**Screening films that contain sodium by surface energy**

Among 9 films that contain sodium, we look for one with a surface energy of 0.270 J/m², to within 0.030 J/m². Candidates are calculated one after another with PBE in the unnamed code.

From earlier calculations, the mean nearest-neighbour distance of every candidate is known. The values are:

```
candidate,crystal structure,film,mean nearest-neighbour distance (Å)
Na3ScCl6(010),P2_1/c,3.6 Å,2.4967
Na3WMo2O6(100),C2/m,5.1 Å,2.0563
NaNbO3(10-11),R-3,8.9 Å,1.9655
KNaGe7(11-20),P3m1,6.3 Å,2.6762
Na2FeCoF6(110),C2/m,8.9 Å,2.0406
NaY2ScS4(010),C2/m,5.8 Å,2.6253
NaGe2N3(110),Cmc2_1,15.1 Å,1.9190
NaCr2S4(110),P2/m,11.9 Å,2.3817
Na2CoRuO4(010),C2/m,7.6 Å,2.0405
```

In earlier results for films that contain sodium, the mean nearest-neighbour distance and the surface energy mostly move in opposite directions: a larger mean nearest-neighbour distance, a lower surface energy. This trend guides the search among the candidates.

1. We start with NaGe2N3(110). The result is 1.034 J/m².
2. To lower the result, Na3ScCl6(010) is taken next, with a larger mean nearest-neighbour distance of 2.4967 Å. It gives 0.329 J/m².
3. A line through the last two points meets the target at a mean nearest-neighbour distance of about 2.5450 Å. NaY2ScS4(010), with 2.6253 Å, lies closest and yields 0.948 J/m².
4. For NaY2ScS4(010), the value moved away from the target. This shows that the mean nearest-neighbour distance is not the only factor. We continue. Since the value exceeds the target, we move to a larger mean nearest-neighbour distance and take KNaGe7(11-20), whose mean nearest-neighbour distance is 2.6762 Å. The result is 0.279 J/m².

This is the crystal that was looked for. The search took four runs.